In this protocol the biaxial strain in the (001) plane is varied until the volume per atom of Si7SnC8 (Pm), calculated with GFN1-xTB in tblite, matches 11.653 Å³ within 0.030 Å³. The setup permits computations at -1.5, -0.75, 0, +0.75 and +1.5 %, and no further settings are included in the series.

We begin at +1.5 %, where the calculation yields 11.785 Å³. As the current result is too high and stretching a crystal usually gives it more volume, the search continues on the side this indicates, with +0.75 %. That run gives 11.643 Å³.

This lies within the tolerance around the target of 11.653 Å³, so the search ends here after two runs. If the runs are interpolated, the setting at which the value is exactly 11.653 Å³ comes to about +0.803 %.